Our goal is to find, among 8 crystals of space group Cm that contain sulfur, a crystal with an effective hole mass of 0.490 mₑ, to within 0.010 mₑ. The effective hole mass is calculated with WC in SIESTA 5.4.2, one candidate at a time.

We start from what earlier calculations tell us about the band gap of each candidate:

<table>
<tr><th>candidate</th><th>band gap (eV)</th></tr>
<tr><td>Cd7Te5SeS</td><td>0.52</td></tr>
<tr><td>Zn7Te5SeS</td><td>1.12</td></tr>
<tr><td>Cd5SeS4</td><td>0.97</td></tr>
<tr><td>MgZn2CdSeS3</td><td>1.84</td></tr>
<tr><td>Zn4Hg4Se3S5</td><td>0.62</td></tr>
<tr><td>Mg3CdS4</td><td>2.59</td></tr>
<tr><td>ZnCd2HgS4</td><td>1.02</td></tr>
<tr><td>Mg3CdSe2S2</td><td>2.17</td></tr>
</table>

For crystals of space group Cm that contain sulfur, earlier results suggest that a larger band gap mostly goes with a larger effective hole mass. That tells us which candidate to try. Our first choice is Mg3CdS4, and we get 0.600 mₑ. The result exceeds the target. The next choice, Mg3CdSe2S2, has a smaller band gap of 2.17 eV and gives 0.542 mₑ. From the last two results, a straight line says we need a band gap of roughly 1.79 eV. Among the remaining crystals, MgZn2CdSeS3 is nearest with 1.84 eV. Its result is 0.406 mₑ. One thing to write down before we move on: this search finished without a hit. The rule we searched by and the numbers so far both point to a band gap between 1.84 eV and 2.17 eV, yet none of the candidates left untried has one in that range. Of everything we ran, Mg3CdSe2S2 came closest, at 0.542 mₑ.